**Screening crystals of three elements for a target transverse speed of sound**

This section searches 11 crystals of three elements for one with a transverse speed of sound of 5.412 km/s, within 0.100 km/s, calculating one candidate at a time with PET-OMat-S in UPET. Known values of mean atomic mass for all candidates:

\begin{tabular}{lr}
\hline
candidate & mean atomic mass (u) \\
\hline
Ca3TaO4 (Pm-3m) & 45.6 \\
Pt4GeS5 (R-3m) & 101.3 \\
Ti2AlCo (P4/mmm) & 45.4 \\
AlCu2Ag (P-6m2) & 65.5 \\
Hf4AlN3 (P6\_3/mmc) & 97.9 \\
ScTiB4 (Immm) & 22.7 \\
MgVN2 (P6\_3/mmc) & 25.8 \\
Ga2SbAs (P-4m2) & 84.0 \\
Ni3Cu3Ir2 (P2/c) & 93.9 \\
ZrNiSi4 (R-3m) & 43.7 \\
TiIrGe2 (Pmn2\_1) & 96.3 \\
\hline
\end{tabular}

Earlier results for crystals of three elements show that those with a higher mean atomic mass mostly have a lower transverse speed of sound. This guides the choice of candidates. A first calculation, for ScTiB4, yields a transverse speed of sound of 7.475 km/s. With the value above the target, AlCu2Ag is tried next for its higher mean atomic mass of 65.5 u. The result is 2.257 km/s. A straight line through the last two results puts the target at a mean atomic mass of about 39.6 u. Of the candidates left, ZrNiSi4 comes nearest (43.7 u), and it gives 3.713 km/s. Since the result is too low, the next candidate has a lower mean atomic mass. MgVN2, with 25.8 u, gives 5.476 km/s. With this crystal found, the search is complete after four runs.